**Finding the strain along [010] under uniaxial stress that gives GeSn (Pmm2) a set volume per atom**

The strain along [010] under uniaxial stress is sought at which the volume per atom of GeSn (Pmm2) comes to 30.350 Å³ (tolerance 0.020 Å³). Method: PBE in SIESTA. The search is restricted to the settings -3, -2, -1 and 0 %.

First, at 0 %, the result is 30.681 Å³. Stretching a crystal usually gives it more volume. With the value too high, the search moves to -1 %, which gives 30.517 Å³. Drawing a straight line through the last two results gives roughly -2.0 %. The closest setting, -2 %, yields 30.355 Å³. This is within the tolerance of the target, so the search ends.

The runs are listed below in the order in which they were made.

| strain (%) | volume per atom (Å³) |
|---|---|
| 0 | 30.681 |
| -1 | 30.517 |
| -2 | 30.355 |